This section looks for a band gap of 3.71 eV, to within 0.20 eV, among 9 crystals of three elements. The band gap of each candidate is computed separately with PBE0@PBE in GPAW. All calculations start from structures relaxed with PBEsol. Each candidate's mean atomic mass is known beforehand and is given here.

```
candidate	structure	mean atomic mass (u)
Zr3HfS8	P-43m	59.05
InTlS2	P6_3/mmc	95.83
Si3CO8	R3m	18.69
Cd4TeS3	P-43m	84.18
NaLiO	P4/nmm	15.31
Na2PtCl6	Fm-3m	50.42
Si10GeSn	Pm	39.35
NaTlO2	R-3m	64.84
ZnSnO3	R32	46.42
```

Among crystals of three elements, a higher mean atomic mass has mostly gone with a smaller band gap in earlier results, and the search uses this as a guide.

For the first candidate, Cd4TeS3, the band gap comes out as 2.30 eV.

This lies below the target. With its lower mean atomic mass of 64.84 u, NaTlO2 is calculated next and gives 2.43 eV.

This is too low, so a crystal with a lower mean atomic mass is next: Na2PtCl6, with a mean atomic mass of 50.42 u. It gives 3.68 eV.

With a result inside the tolerance, this is the crystal sought, found after three runs.